At which share of Ga replaced by In does the transverse speed of sound of Sc3Al3Ga5BN12 (P31m) come to 3.80 km/s, within 0.03 km/s? This is determined with PET-OMat-S in UPET. Calculations are available only at 40, 60, 80 and 100 %.

We start at 40 %, which gives 3.99 km/s. The first run, at the limit of the available settings, gave too high a value. Only the settings on one side are left, and 80 % is tried next: 3.70 km/s. From a straight line through the last two results, the target lies at about 66 %. We run at 60 %, the nearest setting available, and obtain 3.81 km/s. The target of 3.80 km/s is thus met within tolerance, after three runs.